# Screening films that contain iridium by surface energy

Search over 13 films that contain iridium for a surface energy of 2.299 J/m², within 0.100 J/m². One PBEsol calculation per candidate, run in GPAW.

From earlier calculations, the mean nearest-neighbour distance of each candidate is known:

| candidate | crystal structure | film | mean nearest-neighbour distance (Å) |
|---|---|---|---|
| PtIrSi2(010) | Pmc2_1 | 12.0 Å | 2.38 |
| NiIrSi4(11-20) | R-3m | 7.8 Å | 2.36 |
| AlIr(110) | CsCl type | 8.5 Å | 2.54 |
| LiIr(11-20) | WC type | 4.0 Å | 2.56 |
| IrAs2(010) | P2_1/c | 9.1 Å | 2.40 |
| Ta2NbIr(110) | Heusler | 9.0 Å | 2.69 |
| AlCo2Ir(010) | Immm | 8.2 Å | 2.46 |
| CoIrGe2(100) | P2_1 | 9.5 Å | 2.38 |
| IrMo(11-20) | WC type | 5.5 Å | 2.59 |
| TiIrO4(010) | Cmmm | 12.9 Å | 1.94 |
| Ba2IrO4(001) | I4/mmm | 6.6 Å | 2.23 |
| IrRu(11-20) | R-3m | 5.4 Å | 2.54 |
| IrRuSi4(11-20) | R-3m | 7.7 Å | 2.40 |

Earlier results for films that contain iridium show that those with a larger mean nearest-neighbour distance mostly have a higher surface energy. This guides the choice of the next candidate. Starting with IrRuSi4(11-20): 1.575 J/m². Too low, so a crystal with a larger mean nearest-neighbour distance is next: AlIr(110) (mean nearest-neighbour distance 2.54 Å). It gives 2.153 J/m². From the last two results on a straight line, the target lies at about 2.58 Å in mean nearest-neighbour distance. The run on IrMo(11-20) (2.59 Å) gives 3.348 J/m². Too high, so a crystal with a smaller mean nearest-neighbour distance is next: LiIr(11-20) (mean nearest-neighbour distance 2.56 Å). It gives 2.234 J/m². This crystal meets the target within the tolerance. The search stops here.